This section searches 14 crystals of space group Amm2 that contain sulfur for a crystal with a Young's modulus of 93.9 GPa, allowing a deviation of 7.0 GPa. Calculations with PET-MAD-S 1.6 in UPET are carried out for one candidate after another.

Earlier calculations give the mean nearest-neighbour distance of each candidate, as listed in the following table.

| candidate | mean nearest-neighbour distance (Å) |
|---|---|
| ZrZn2Cu4GeS8 | 2.2960 |
| MgCd2HgS4 | 2.5037 |
| WMoSO3 | 2.0374 |
| Zn3CdSeS3 | 2.3896 |
| CdHg3SeS3 | 2.5712 |
| GaCuTeS | 2.3753 |
| CdCu2SnSe2S2 | 2.3896 |
| WMoS3O | 2.2037 |
| Zn4TeS3 | 2.3774 |
| CdCu3SeS3 | 2.3029 |
| Zn4TeSeS2 | 2.4042 |
| Mg3CdSeS3 | 2.4846 |
| K5PS4Cl2 | 2.6552 |
| Be3CdSeS3 | 2.2108 |

Among crystals of space group Amm2 that contain sulfur, a larger mean nearest-neighbour distance has mostly gone with a lower Young's modulus in earlier results, and the search makes use of this.

The search begins with MgCd2HgS4, and the calculation gives 42.7 GPa. The value falls short of the target. The next choice is GaCuTeS, which has a smaller mean nearest-neighbour distance of 2.3753 Å, and the calculation gives 64.2 GPa. A straight line through the last two results places the target at a mean nearest-neighbour distance of about 2.1979 Å. Of the remaining candidates, WMoS3O comes nearest, with 2.2037 Å, and it gives 205.4 GPa. The last two results, joined by a straight line, indicate a mean nearest-neighbour distance of about 2.3392 Å. The next candidate is therefore CdCu3SeS3, whose mean nearest-neighbour distance of 2.3029 Å is closest, and the calculation gives 39.8 GPa. A linear estimate from the last two results suggests a mean nearest-neighbour distance of roughly 2.2705 Å. The closest remaining candidate is ZrZn2Cu4GeS8 (2.2960 Å), which yields 67.3 GPa. The result lies below the target, so the search turns to Be3CdSeS3, whose mean nearest-neighbour distance of 2.2108 Å is smaller. Its calculated value is 92.8 GPa. Since this result is within the tolerance of the target value, the search among the candidates is complete.